Finding the pressure that gives ZrC (rock salt) its target density

The question for ZrC (rock salt) is at which pressure its density reaches 6.60 g/cm³, within 0.01 g/cm³. We answer it with r2SCAN calculations in VASP 6.6.1. The choice is restricted to the settings we can actually run, which are 0, 1.5, 3 and 6 GPa.

Our first run is at 0 GPa. It comes out at 6.55 g/cm³. So far the result is too low. We know that pressure raises the density, so that points to 3 GPa as the next setting. It gives 6.63 g/cm³.

The straight line through the two most recent runs hits the target around 1.9 GPa. At 1.5 GPa, the nearest available setting, we get 6.59 g/cm³. That is inside the tolerance, so the search stops here after three runs.